Among 12 crystals of space group R-3m, which one has an effective electron mass of 0.17 mₑ, within 0.02 mₑ? I find out with PBEsol calculations in Quantum ESPRESSO, one crystal at a time.

Here is the minimum direct gap of each candidate, as known from previous calculations.

| candidate | minimum direct gap (eV) |
|---|---|
| SrCaI2F2 | 3.58 |
| LaAgF4 | 2.36 |
| LiScS2 | 2.37 |
| AlAuO2 | 1.82 |
| CdPb3Se4 | 0.33 |
| SrMgF4 | 6.31 |
| NaInF4 | 4.43 |
| K4CdAs2 | 0.76 |
| GaIn3Cd2O8 | 1.01 |
| CaPb3Se2S2 | 0.61 |
| Mg2Ga3InO8 | 2.66 |
| YAgO2 | 3.03 |

I choose the candidates using a trend from earlier results: among crystals of space group R-3m, the effective electron mass is mostly larger where the minimum direct gap is larger.

Starting with CdPb3Se4, I find 0.12 mₑ.

Too low. The next candidate should have a larger minimum direct gap, so I pick K4CdAs2 (0.76 eV), which gives 0.23 mₑ.

I draw a straight line through the last two points and read off a minimum direct gap of about 0.53 eV. Among those left, CaPb3Se2S2 (0.61 eV) is nearest, and I get 0.17 mₑ.

This is the crystal I was looking for, so the search ends after three runs.